**A crystal with a target shortest interatomic distance among crystals of space group I4/mmm**

To find which of 11 crystals of space group I4/mmm comes within 0.03 Å of a shortest interatomic distance of 2.45 Å, I ran PBEsol in the unnamed plane-wave code for one candidate at a time.

The mean atomic mass of each candidate is already known and is listed below.

```
candidate	mean atomic mass (u)
Cs2CaBr4	89.36
Sr2RuO4	48.62
Sr2CrO4	41.60
Al3V	32.97
NbGa3	75.52
MnAu2	149.63
CaFe2As2	60.32
Ba4Sb2O	115.55
TiBe12	12.00
Ge	72.63
SrCo2Ge2	70.15
```

Earlier results for crystals of space group I4/mmm point to a rule that holds for most of them: a higher mean atomic mass goes with a larger shortest interatomic distance. The candidates were picked on that basis.

1. The search begins with Cs2CaBr4, whose shortest interatomic distance is 2.81 Å.
2. Above the target. Sr2RuO4 has a lower mean atomic mass, 48.62 u, and gives 1.92 Å.
3. The last two results give a linear estimate of about 72.88 u for the mean atomic mass. Among the remaining candidates, Ge is nearest at 72.63 u. It gives 2.45 Å.

That meets the target of 2.45 Å, and the search stops after three runs.